Locating a specified maximum zone-centre phonon frequency without LO shift among crystals of space group P4/mmm

One candidate at a time, SevenNet-l3i5 calculations in SevenNet 0.13.0 give the maximum zone-centre phonon frequency without LO shift of 11 crystals of space group P4/mmm, until one reaches 280.20 cm⁻¹ within 20.00 cm⁻¹. Values of the mean nearest-neighbour distance, known from earlier calculations, are available for every candidate:

```
candidate	mean nearest-neighbour distance (Å)
Zr2HfPb3O9	2.2619
La2ScRuO6	2.1672
LaYAl2O6	2.0363
GeSnS2	2.8315
Ba2NbRuO6	2.1882
TaCo2Rh	2.6192
Ti2AlRu	2.6863
NaLaZr2O6	2.2397
Ca2NbRuO6	2.1178
NiPt2Sn	2.8057
Sr2NbRuO6	2.1490
```

The choice of candidate follows a trend from earlier results for crystals of space group P4/mmm: where the mean nearest-neighbour distance is larger, the maximum zone-centre phonon frequency without LO shift is mostly lower.

The first candidate is GeSnS2, with a maximum zone-centre phonon frequency without LO shift of 132.51 cm⁻¹. With the value too low, TaCo2Rh follows, with a smaller mean nearest-neighbour distance of 2.6192 Å. It yields 227.30 cm⁻¹. Too low. The next candidate, Zr2HfPb3O9, has a smaller mean nearest-neighbour distance of 2.2619 Å and gives 718.41 cm⁻¹. The search ends without a match. Based on the results so far and the rule that guided the search, the wanted crystal should have a mean nearest-neighbour distance between 2.2619 Å and 2.6192 Å, but none of the untried candidates falls in this range. The closest result came from TaCo2Rh, with 227.30 cm⁻¹.